The aim is a volume per atom of 20.127 Å³ for MnCoSn4 (I422), within 0.030 Å³, and the biaxial strain in the (110) plane needed for it is determined by calculation (MACE-MPA-0, MACE 0.3.16). Runs are possible at 0, +0.75, +1.5 and +2.25 % and at no other settings.

A first run was made at 0 %, giving 19.531 Å³. The result so far is too low. Given that stretching a crystal usually gives it more volume, the appropriate next setting is +0.75 %, and the value obtained with it is 19.735 Å³. A straight line through the last two runs reaches the target at about +2.19 %. The nearest available setting, +2.25 %, was run next and gave 20.136 Å³. The value is accepted, since it falls within the tolerance of the target. The search ends after three runs.